Here is a search problem. For InAs (rock salt), at which biaxial strain in the (111) plane does the volume per atom come to 21.704 Å³ within 0.020 Å³? The runs use LDA in GPAW 26.7.0. Keep in mind that results can be obtained for -0.8, 0, +0.8 and +1.6 % only, so those are the settings we can check.

Our first try is at 0 %, and it comes out at 21.875 Å³. So far the result is too high. Here it helps that stretching a crystal usually gives it more volume. Following that, we move to −0.8 %, which gives 21.715 Å³. That meets the target: at −0.8 %, the value is 21.715 Å³, which is close enough to 21.704 Å³. The search took two runs.